## Ag2I3 (R-3c): the pressure that gives a chosen density

The density of Ag2I3 (R-3c) is to be brought to 6.474 g/cm³, within 0.030 g/cm³, by choosing the pressure. The calculations use tblite 0.8.0 with GFN1-xTB. Calculations can be done at 0, 1.5, 3 and 4.5 GPa and at no other setting.

At 1.5 GPa, the first run gives 6.300 g/cm³.

It is known that pressure raises the density. With the current value too low, the search continues at 4.5 GPa, which yields 6.749 g/cm³.

A straight line through the last two runs reaches the target at about 2.7 GPa. The nearest setting available is 3 GPa, which gives 6.494 g/cm³.

With this value the target of 6.474 g/cm³ is met, and no further run is needed.